**Finding the biaxial strain in its plane that gives Bi5SbTe9 (single layer) a target film height**

I wanted to find the biaxial strain in its plane at which the film height of Bi5SbTe9 (single layer) reaches 7.62 Å, within 0.01 Å, using PBEsol calculations in VASP. My runs are restricted to a fixed set of settings, namely -1, -0.5, 0, +0.5 and +1 %.

The first run, at +1 %, gave 7.45 Å. I started at the end of the available range and got a value that was too low. That leaves only the settings on one side, and I continued with +0.5 %, which gave 7.49 Å. The linear estimate from the two latest runs is -1.12 %. Taking the nearest setting, -1 %, I obtained 7.61 Å. At -1 % I obtained 7.61 Å, which meets the target. In total I needed three runs.